# The maximum zone-centre phonon frequency without LO shift of HfTiO4 (I-4m2) as a function of the pressure

We determine, through calculations with vdW-DF-cx in SIESTA, the pressure at which the maximum zone-centre phonon frequency without LO shift of HfTiO4 (I-4m2) equals 729 cm⁻¹ within 4 cm⁻¹. Only the settings 0, 5, 10 and 20 GPa were available for the calculations, and any answer must be drawn from them.

A first calculation at 5 GPa gives 711 cm⁻¹. That value falls short of the target, but one run alone does not tell which way to move, so we add a run at 0 GPa, which gives 686 cm⁻¹. Following a linear estimate of about 8.6 GPa from the last two runs, we take the closest available setting, 10 GPa, which gives 730 cm⁻¹. This lies within the tolerance, so the search ends here.

The table below lists every run described above, in the order in which it was made.

| pressure (GPa) | max. phonon at Γ, no LO shift (cm⁻¹) |
|---|---|
| 5 | 711 |
| 0 | 686 |
| 10 | 730 |